# Searching crystals of space group Imm2 for a chosen effective electron mass

We search 8 crystals of space group Imm2 for an effective electron mass of 0.119 mₑ, within 0.009 mₑ. Candidates are calculated one by one with TPSS in VASP. All crystal structures had been relaxed with r2SCAN before these calculations.

Each candidate's band gap, taken from earlier calculations:

```
candidate,band gap (eV)
Cd3TeSeS,0.7
Zn3TeSeS,1.3
CsRbO2,2.2
Mg5SeS4,3.2
Zn5SeS4,2.0
Si2GeSnO8,2.9
Cd5Te4Se,0.7
Zn5Te4Se,1.2
```

A guide for crystals of space group Imm2: when the band gap is larger, the effective electron mass is mostly larger. Earlier results show this. Zn5SeS4 is tried first. Its effective electron mass is 0.164 mₑ. The result exceeds the target, so a smaller band gap is needed. Zn3TeSeS has 1.3 eV and gives 0.122 mₑ. Zn3TeSeS gives 0.122 mₑ and so meets the target. That took two runs.